For VTe2 (single layer) we search for the biaxial strain in its plane that gives a mean nearest-neighbour distance of 2.680 Å within 0.001 Å. Each run is a PBEsol calculation in VASP. Calculations can be done at 0, +1, +2 and +3 %, and at no other setting.

Our first setting is 0 %. It gives 2.667 Å. Our last value was too low, and since stretching a crystal usually moves its atoms apart, we know where to look next. The run at +1 % gives 2.673 Å. Fitting a straight line to the last two runs gives an estimate of about +2.2 %. We take +2 %, as close as we can get, and obtain 2.680 Å. The result lies within the tolerance, and we stop the search at this point.